## Tuning the volume per atom of SrCa (CsCl type) by share of Sr replaced by La

Here the share of Sr replaced by La is varied until the calculated volume per atom of SrCa (CsCl type) lies within 0.400 Å³ of 38.980 Å³. All runs use PBEsol in the unnamed code. Calculations are limited to a fixed set of settings, namely 0, 25, 50, 75 and 100 %.

At 50 %, the starting point, the result is 40.881 Å³. As the result is too high and the direction of change is not yet known, the workflow tries 75 % next and obtains 39.102 Å³. Since the result falls inside the tolerance, the search is complete after two runs.